Finding a wanted band gap among crystals that contain nitrogen

The aim is to find which of 11 crystals that contain nitrogen has a band gap of 1.284 eV, within 0.100 eV. The band gap is calculated with r2SCAN in the unnamed code, one candidate at a time.

Values of the mean nearest-neighbour distance for the candidates are known from earlier calculations and are collected below.

| candidate | mean nearest-neighbour distance (Å) |
|---|---|
| ScAlAsN (P3m1) | 2.079 |
| Sc3Al5N8 (Pm) | 1.924 |
| Ga2In2Sb3N (R3m) | 2.488 |
| WMoN2 (Cm) | 2.151 |
| Ca2VN3 (C2/c) | 1.993 |
| Li2Nb2N3F3 (C2) | 1.891 |
| Ti3C2N (I4/mmm) | 2.138 |
| Al3Ga5N8 (I-4m2) | 1.908 |
| ZnGeN2 (P2_1/c) | 1.888 |
| Ti2CN (Pmmn) | 2.124 |
| In2AsN (P3m1) | 2.297 |

Earlier results for crystals that contain nitrogen show that those with a larger mean nearest-neighbour distance mostly have a smaller band gap. This guides the choice of candidates. The first candidate is WMoN2, whose band gap comes out as 0.000 eV. Since the result is below the target, a crystal with a smaller mean nearest-neighbour distance is chosen next. This is Sc3Al5N8, whose mean nearest-neighbour distance is 1.924 Å, and its result is 3.799 eV. A straight line through the last two results places the target at a mean nearest-neighbour distance of about 2.074 Å. Of the remaining candidates, ScAlAsN comes nearest, with 2.079 Å, and it gives 1.255 eV. Since this result is within the tolerance of the target value, the search among the candidates is complete.